We sought the pressure at which the volume per atom of Na2S (antifluorite) reaches 21.0 Å³, within 0.2 Å³, using PBE+D3(BJ) calculations in VASP 6.6.1. Only the settings 0, 1.5, 3 and 6 GPa are accessible in the present set of runs.

Starting from 0 GPa, we obtain 22.2 Å³. At this stage the result was too high. It is known that pressure lowers the volume per atom, so 3 GPa was chosen next, giving 20.5 Å³. The linear estimate from the last two runs is about 2.1 GPa. Choosing the nearest setting, 1.5 GPa, gives 21.3 Å³. No setting reached the target of 21.0 Å³. The neighbouring settings 1.5 GPa and 3 GPa bracket it, but neither result lies within the tolerance. The closest is 1.5 GPa, with 21.3 Å³, and linear interpolation between the two results places the target at about 2.1 GPa.